The aim is an effective electron mass of 1.44 mₑ for ScTaO4 (P2_1), within 0.03 mₑ. The biaxial strain in the (100) plane required is searched for with PBEsol in GPAW 26.7.0. No settings other than 0, +1.5, +3 and +4.5 % were considered in the runs.

At 0 %, the first run yields 1.96 mₑ.

A value that is too high was obtained in the first run, which used the extreme setting. Only one side is therefore left, and +3 % is run next, giving 1.57 mₑ.

Linear estimation from the last two results gives about +4.0 %. At +4.5 %, the nearest setting available, 1.46 mₑ is obtained.

This result lies within the tolerance, so no further runs are made.